We have 13 crystals of space group I4/mmm and want one with an elastic constant C33 of 232.8 GPa, give or take 20.0 GPa. The elastic constant C33 is obtained from PET-OMat-S calculations in UPET, for one candidate after another.

Earlier calculations give the following values of mean nearest-neighbour distance for the candidates.

| candidate | mean nearest-neighbour distance (Å) |
|---|---|
| ZrCr2N3 | 2.05 |
| Fe2PdPt5 | 2.76 |
| TiMo2 | 2.70 |
| AlCuPd2 | 2.64 |
| Hf2TiMoN4 | 2.18 |
| AgW4 | 2.73 |
| Hg5Te4S | 2.89 |
| Ca4Bi2O | 2.73 |
| PtRu4 | 2.63 |
| Hf3C2N | 2.29 |
| TaNb2W5 | 2.80 |
| Sr2MnS4 | 2.53 |
| Pt8SiGe3 | 2.51 |

For crystals of space group I4/mmm, previous results suggest that the elastic constant C33 is mostly lower where the mean nearest-neighbour distance is larger. The choice is guided by this. We start with AlCuPd2, whose elastic constant C33 comes out as 183.8 GPa. To bring the value up, we pick Sr2MnS4, whose mean nearest-neighbour distance of 2.53 Å is smaller. This yields 103.4 GPa. This is a step in the wrong direction: Sr2MnS4 departs from the target despite the rule of thumb. So the mean nearest-neighbour distance does not decide everything, and we carry on. To bring the value up, we pick Hf3C2N, whose mean nearest-neighbour distance of 2.29 Å is smaller. This yields 522.7 GPa. Fitting a straight line to the last two results gives a mean nearest-neighbour distance of about 2.46 Å for the target. The best match left is Pt8SiGe3, with 2.51 Å, and it gives 222.6 GPa. So this crystal is the answer, matching 232.8 GPa closely enough.